Finding a crystal with a given density among crystals of space group Amm2 that contain oxygen

Here we search 8 crystals of space group Amm2 that contain oxygen for one whose density comes to 6.086 g/cm³ within 0.070 g/cm³. Calculations with rVV10 in the unnamed code are run for one candidate at a time.

We do not need to calculate the mean atomic mass, because it is already known for all candidates, and the table lists it.

| candidate | mean atomic mass (u) |
|---|---|
| Sr2HfTiO6 | 50 |
| Sr2ZrHfO6 | 54 |
| MgGe3O4 | 38 |
| MgSn3O4 | 56 |
| ReMoO6 | 47 |
| MgGe2SnO4 | 44 |
| WMoO6 | 47 |
| Sr3PbO4 | 67 |

Among crystals of space group Amm2 that contain oxygen, earlier results show that the density is mostly higher when the mean atomic mass is higher. This guided which candidate we tried.

First we calculate Sr2ZrHfO6, which gives 6.181 g/cm³. Since we are above the target, we look for a lower mean atomic mass. For Sr2HfTiO6 it is 50 u, and the result is 6.110 g/cm³. This crystal is therefore the one we set out to find, with 6.086 g/cm³ as the target, and no further candidates needed checking.